Finding the strain along [100] under uniaxial stress that gives CrF2 (P2_1/c) a chosen effective hole mass

Which strain along [100] under uniaxial stress gives CrF2 (P2_1/c) an effective hole mass of 5.166 mₑ, within 0.040 mₑ? To find out, we calculate the effective hole mass with LAK in VASP 6.6.1 at several settings. The crystal structures used here had been relaxed beforehand with r2SCAN. We can carry out runs at 0, +0.75, +1.5 and +2.25 % and at no other settings.

Starting at 0 %, we find 5.894 mₑ.

An extreme setting was used first, and it produced a value above what we want. The search can only go one way from there. The next run, with +1.5 %, gives 5.362 mₑ.

The last two points, joined by a straight line, reach the target at about +2.05 %. At +2.25 %, the nearest setting, the result is 5.151 mₑ.

The search is finished, since this value is close enough to 5.166 mₑ. It took three runs.